Goal: find the biaxial strain in the (0001) plane at which GaAlN2 (R3m) has a minimum direct gap of 4.596 eV (±0.020 eV). All runs used PBE0@PBE in GPAW 26.7.0. All structures had been relaxed with PBEsol before these runs. Runs are only available at -1.6, -0.8, 0, +0.8 and +1.6 %.

At 0 % the result is 4.665 eV. That is too high, and one run doesn't tell which way to go, so I tried +1.6 %: 4.473 eV. A linear estimate from the last two runs points to about +0.57 %, so I ran the nearest setting, +0.8 %: 4.583 eV. Close enough to 4.596 eV, so that ends the search after three runs.